The target is an ionisation energy of 4.50 eV, within 0.20 eV. The candidates are 9 films with (11-20) faces. One candidate at a time is calculated with HSE06@PBE in GPAW 26.7.0. Before these calculations, all structures were relaxed with r2SCAN.

Earlier calculations provide the band gap for all candidates. The table gives them.

```
candidate       crystal structure             film  band gap (eV)
BaCd2P2(11-20)              P-3m1            6.7 Å          1.119
SiSn(11-20)              wurtzite  6.3 Å, H-capped          2.568
Cs2O(11-20)                  R-3m            4.1 Å          1.976
CsLuS2(11-20)                R-3m            7.9 Å          3.437
CdHClO(11-20)              P6_3mc            5.5 Å          4.422
KLuS2(11-20)                 R-3m            6.0 Å          3.052
GaInO3(11-20)                 R3c           10.5 Å          2.908
BaS(11-20)              NiAs type            6.6 Å          2.551
GaAlN2(11-20)                P3m1            4.7 Å          2.792
```

Earlier results for films with (11-20) faces show a trend. Those with a larger band gap mostly have a higher ionisation energy. This guides the choice of candidate. The calculation for SiSn(11-20) comes first. Its ionisation energy is 5.39 eV. This is above the target. The next candidate should have a smaller band gap. The choice is Cs2O(11-20) (1.976 eV), which gives 3.12 eV. The last two results, joined by a straight line, suggest a band gap of about 2.336 eV. Among those left, BaS(11-20) (2.551 eV) is closest, and it gives 4.51 eV. The crystal matches the target within the tolerance. No further candidates are needed.